The task in this entry is to find the share of Na replaced by Ag at which the volume per atom of Na3P (ReO3 type) comes to 29.74 Å³, with a tolerance of 0.70 Å³. I use r2SCAN in the unnamed code. Only the settings 0, 22.2, 55.6, 77.8 and 100 % are open to calculation.

I start at 100 % and obtain 26.78 Å³.

I began at an extreme setting, and the value came out too low. That leaves the settings on a single side, and of these I take 77.8 % next. The result is 29.42 Å³. This result lies close enough to 29.74 Å³, and the search ends after two runs.